The biaxial strain in the (0001) plane that gives LuYAl2O6 (P-3m1) a chosen minimum direct gap

The target is a minimum direct gap of 4.037 eV for LuYAl2O6 (P-3m1), within 0.010 eV. The setting to vary is biaxial strain in the (0001) plane. Each run uses PBE in VASP. The settings at which a calculation may be performed are restricted to -1.6, -0.8, 0, +0.8 and +1.6 %.

The first run is at 0 %. It gives 3.929 eV.

The value is below the target. The direction is not yet known. A second run at -0.8 % gives 3.979 eV.

A straight line through the last two runs reaches the target at about -1.73 %. The nearest available setting is -1.6 %. It gives 4.031 eV.

This is within the tolerance. The search ends here.